## Finding a crystal with a target band gap among crystals that contain zinc

We want to find which of 13 crystals that contain zinc has a band gap of 2.2 eV, within 0.1 eV. We calculate the band gap for one candidate at a time with LDA in SIESTA. We first relax all structures with PBE and then carry out the calculations on them. Before the search, we collect the known mean atomic mass of every candidate in a table.

| candidate | structure | mean atomic mass (u) |
|---|---|---|
| MgZn4S5 | R3m | 45 |
| MgZn5O6 | P3m1 | 37 |
| Zn13Fe | C2/m | 65 |
| Li3Ti2Zn3 | P4mm | 39 |
| Zn2SiGeN4 | P2_1 | 36 |
| Mg3ZnO4 | Pm-3m | 25 |
| SrZnPt | Ima2 | 116 |
| Zn3HgS4 | P3m1 | 66 |
| Zn4SiGe3N8 | P1 | 39 |
| Zn3CuAg | P3m1 | 74 |
| Zn2CdS3 | P3m1 | 57 |
| ZnAl2Se4 | I-42m | 62 |
| Zn3Pt3SnSb | Pmm2 | 128 |

Earlier results for crystals that contain zinc show that those with a higher mean atomic mass mostly have a smaller band gap. I use this to guide the choice. The first candidate is Zn2CdS3, and its band gap is 1.3 eV. Since the last value is too low, the next candidate is Mg3ZnO4, with a lower mean atomic mass of 25 u. We obtain 2.2 eV. The search stops here, after two runs, because this crystal meets the target closely enough.